### Selecting a crystal by formation energy from crystals that contain barium

Which of 9 crystals that contain barium has a formation energy of -3.0094 eV/atom, within 0.1000 eV/atom? The formation energy is calculated with LDA in SIESTA, one candidate at a time.

Each candidate's mean nearest-neighbour distance, as found in earlier calculations, appears in the table below.

```json
[
  {"candidate": "Ba3SrBr2N2", "structure": "Pm", "mean nearest-neighbour distance (Å)": 2.8251},
  {"candidate": "BaHfAl2O6", "structure": "P4/mmm", "mean nearest-neighbour distance (Å)": 1.9734},
  {"candidate": "CsBaInP2", "structure": "P-4m2", "mean nearest-neighbour distance (Å)": 3.0308},
  {"candidate": "Ba2Sr2BiSb", "structure": "Imm2", "mean nearest-neighbour distance (Å)": 3.4257},
  {"candidate": "Ba3Zr2O7", "structure": "I4/mmm", "mean nearest-neighbour distance (Å)": 2.2357},
  {"candidate": "RbBaInP2", "structure": "P-4m2", "mean nearest-neighbour distance (Å)": 3.0086},
  {"candidate": "BaTiSnPbO6", "structure": "F-43m", "mean nearest-neighbour distance (Å)": 2.1302},
  {"candidate": "BaSrHfTiO6", "structure": "F-43m", "mean nearest-neighbour distance (Å)": 2.1347},
  {"candidate": "Ba3CaTa2O9", "structure": "P-3m1", "mean nearest-neighbour distance (Å)": 2.1586}
]
```

Earlier results for crystals that contain barium show that those with a larger mean nearest-neighbour distance mostly have a higher formation energy. This guides the choice among the candidates.

1. The first candidate is Ba2Sr2BiSb, with a formation energy of -0.9413 eV/atom.
2. To lower the result, a crystal with a smaller mean nearest-neighbour distance is taken: Ba3SrBr2N2 (2.8251 Å). Its result is -1.7694 eV/atom.
3. This is too high, so the next candidate has a smaller mean nearest-neighbour distance: Ba3Zr2O7, at 2.2357 Å. It gives -3.6928 eV/atom.

The search ends without a match. From the results so far and the rule that guided the search, the wanted crystal should have a mean nearest-neighbour distance between 2.2357 Å and 2.8251 Å, yet no untried candidate falls in that range. The closest result was -3.6928 eV/atom, for Ba3Zr2O7.